We determine, through calculations with PET-MAD-S 1.6 in UPET, the biaxial strain in the (010) plane at which the density of NiSb2 (Pnnm) equals 7.998 g/cm³ within 0.008 g/cm³. Only the settings -1.5, -1, -0.5 and 0 % were available for the calculations, and any answer must be drawn from them.

We begin at 0 %, which yields 7.895 g/cm³. The value so far was too low. Because stretching a crystal usually lowers its density, the next run used −0.5 %, which gave 7.948 g/cm³. Drawing a straight line through the last two results places the target near −0.97 %. The run at −1 %, the nearest possible setting, gives 8.001 g/cm³. The value is therefore acceptable, and the search concludes after three runs in total.